### Choosing the strain along [001] under uniaxial stress for a wanted maximum atomic spin moment of NbCrS4 (Cmmm)

Question: at which strain along [001] under uniaxial stress does the maximum atomic spin moment of NbCrS4 (Cmmm) reach 2.061 μB, within 0.010 μB? Calculations with PBEsol in GPAW 26.7.0 answer it. The only available settings are -2, -1, 0, +1 and +2 %.

The search starts at 0 %, which gives 2.119 μB.

The result is too high. To find the direction, a second run is made at +1 %, which gives 2.166 μB.

From the last two runs, a straight line points to about −1.2 %. Running at the nearest setting, −1 %, gives 2.068 μB.

The target, 2.061 μB, is reached within tolerance, so the search ends here after three runs.